Search for a target elastic constant C13 among crystals of space group R3m

The question is which of 12 crystals of space group R3m has an elastic constant C13 of 78.0 GPa, within 3.0 GPa. The elastic constant C13 is calculated for one candidate at a time with MACE-MPA-0 in MACE 0.3.16. The following table gives, for each candidate, the mean nearest-neighbour distance taken from earlier calculations.

```json
[
  {"candidate": "BaZrHfSnO6", "mean nearest-neighbour distance (Å)": 2.17},
  {"candidate": "Sc2Hf3C4N", "mean nearest-neighbour distance (Å)": 2.29},
  {"candidate": "InB4Sb5", "mean nearest-neighbour distance (Å)": 2.36},
  {"candidate": "YVNi2Sn2", "mean nearest-neighbour distance (Å)": 2.53},
  {"candidate": "ZnBe3Te2S2", "mean nearest-neighbour distance (Å)": 2.31},
  {"candidate": "LiInS2", "mean nearest-neighbour distance (Å)": 2.49},
  {"candidate": "RbYb2TlSe2S2", "mean nearest-neighbour distance (Å)": 2.88},
  {"candidate": "AlGa6As3P4", "mean nearest-neighbour distance (Å)": 2.41},
  {"candidate": "HfTiAl4C5", "mean nearest-neighbour distance (Å)": 2.06},
  {"candidate": "ZrSiC2", "mean nearest-neighbour distance (Å)": 1.98},
  {"candidate": "Al3CuAg", "mean nearest-neighbour distance (Å)": 2.69},
  {"candidate": "Al5P3N2", "mean nearest-neighbour distance (Å)": 2.12}
]
```

In earlier results for crystals of space group R3m, the mean nearest-neighbour distances and elastic constants C13 mostly move in opposite directions: a larger mean nearest-neighbour distance goes with a lower elastic constant C13. The search draws on this.

The first candidate is AlGa6As3P4, with a calculated elastic constant C13 of 42.6 GPa.

Since the value falls short of the target, the next candidate should have a smaller mean nearest-neighbour distance. The calculation for Al5P3N2, whose mean nearest-neighbour distance is 2.12 Å, gives 75.8 GPa.

This lies within the tolerance, and the crystal is accordingly the one being looked for.